### A target longitudinal speed of sound among crystals of space group P-43m

Which of 10 crystals of space group P-43m has a longitudinal speed of sound of 5.01 km/s, within 0.10 km/s? The longitudinal speed of sound is calculated for one candidate at a time, with PBEsol in Quantum ESPRESSO. The following table shows the mean nearest-neighbour distance for each candidate, taken from earlier calculations.

| candidate | mean nearest-neighbour distance (Å) |
|---|---|
| Mg3HgTe4 | 2.7910 |
| In3BAs4 | 2.3300 |
| Zn3CdTe4 | 2.6603 |
| In3BSb4 | 2.5200 |
| In3BP4 | 2.2281 |
| Zn3HgS4 | 2.3537 |
| Ga3BP4 | 2.1513 |
| Al4SbP3 | 2.4215 |
| Cu4BrCl3 | 2.3055 |
| GaIn3P4 | 2.4412 |

Among crystals of space group P-43m, a larger mean nearest-neighbour distance mostly goes with a lower longitudinal speed of sound, according to earlier results. The search made use of this. The search starts with Mg3HgTe4. The result is 3.33 km/s. The value is too low. The search moves to a smaller mean nearest-neighbour distance. GaIn3P4, with 2.4412 Å, gives 5.06 km/s. The crystal meets the condition. The search took two runs.